Using PBEsol in the unnamed code, we look for the pressure at which TaNb3N4 (R-3m) has a density of 10.28 g/cm³, give or take 0.01 g/cm³. Only the settings 0, 1.5, 3 and 4.5 GPa can be used for runs.

The first run, at 0 GPa, gives 10.19 g/cm³.

So far the result is too low, and pressure raises the density. The search therefore moves to 1.5 GPa, on the side that corrects this, and obtains 10.24 g/cm³.

Fitting a straight line to the last two runs places the target at about 2.7 GPa. We take 3 GPa, the nearest available setting, which yields 10.28 g/cm³.

That is close enough: 10.28 g/cm³ at 3 GPa. The search is finished after three runs.